The task is to find, among 11 crystals of space group Cm, a crystal with a bulk modulus of 59 GPa, give or take 4 GPa. We compute the candidates one by one with SevenNet-l3i5 in SevenNet. For each candidate, the mean nearest-neighbour distance is known from earlier calculations:

| candidate | mean nearest-neighbour distance (Å) |
|---|---|
| YGa2InO6 | 1.968 |
| AlGa4Sb2As3 | 2.528 |
| Ga4In2As3P3 | 2.451 |
| La4Se3SO4 | 2.384 |
| Al2GaInO6 | 1.864 |
| Al3Ga2InSb6 | 2.705 |
| Cd6TeSe2S3 | 2.628 |
| Al3In2CuO8 | 1.901 |
| MgCd2Hg3O6 | 2.159 |
| Ni3AgSn2Sb | 2.566 |
| AlGaInAs3 | 2.516 |

Earlier results show a trend for crystals of space group Cm. A larger mean nearest-neighbour distance usually comes with a lower bulk modulus. We choose candidates with this in mind.

We calculate AlGa4Sb2As3 first and get 52 GPa. Too low. Next is Ga4In2As3P3, whose mean nearest-neighbour distance is smaller, at 2.451 Å. The result is 60 GPa. The target is met by Ga4In2As3P3, at 60 GPa, after two runs.